## Searching crystals that contain carbon for a given density

I searched 8 crystals that contain carbon for a density of 10.71 g/cm³, with a tolerance of 0.20 g/cm³, calculating one candidate at a time with PBEsol in Quantum ESPRESSO. The mean atomic mass is already known for every candidate, as listed below.

| candidate | structure | mean atomic mass (u) |
|---|---|---|
| NbV2CN2 | Pm | 39.14 |
| Cr2Mo2C3 | C2/m | 47.42 |
| TiWC | I-4m2 | 81.24 |
| Zr4MoC5 | R-3m | 52.09 |
| B2CS | I-42d | 16.42 |
| CaAs2C | R-3m | 50.48 |
| Cs2PdC2 | P-3m1 | 79.25 |
| Ti2WCN2 | P3m1 | 53.27 |

Earlier results for crystals that contain carbon suggest that the density is mostly higher when the mean atomic mass is higher. That guided my choice.

I began with B2CS. Its density comes out at 3.13 g/cm³. The value is too low, so TiWC is tried next for its higher mean atomic mass of 81.24 u. It gives 10.68 g/cm³. This crystal is the one I was searching for.